Which of 11 crystals that contain silicon has a mean nearest-neighbour distance of 2.3915 Å, to within 0.0200 Å? Calculations with PBEsol in GPAW, one candidate at a time, answer this.

The table below gives the mean atomic mass of each candidate, which is already known.

```
candidate      structure  mean atomic mass (u)
Pd4Si3Ge              Pm                 72.82
Si8GeC7               Pm                 23.84
MnNi2Si          Heusler                 50.10
HfTiSi2           Pmn2_1                 70.63
Si5Sn               Imm2                 43.19
ZrTaCo4Si4          C2/m                 62.02
LiPtSi      half-Heusler                 76.70
TaNiSiGe              Pm                 85.09
Ti3SiC2         P6_3/mmc                 32.62
Si5Sn               P2/m                 43.19
Cr6AlSiC4          P-6m2                 34.59
```

The choice is guided by earlier results for crystals that contain silicon, in which candidates with a higher mean atomic mass mostly have a larger mean nearest-neighbour distance.

For HfTiSi2, the first candidate, the calculated mean nearest-neighbour distance is 2.5172 Å. The result is too high. Choosing a lower mean atomic mass, we take MnNi2Si, whose mean atomic mass is 50.10 u, and get 2.4375 Å. The linear estimate from the last two results is a mean atomic mass of about 38.25 u. The closest remaining candidate is Cr6AlSiC4, at 34.59 u, which gives 2.0589 Å. Too low, then, so we look for a higher mean atomic mass and pick Si5Sn (Imm2) (43.19 u). The result is 2.3852 Å. This is within tolerance. The answer is Si5Sn (Imm2), with a value of 2.3852 Å, found after four runs.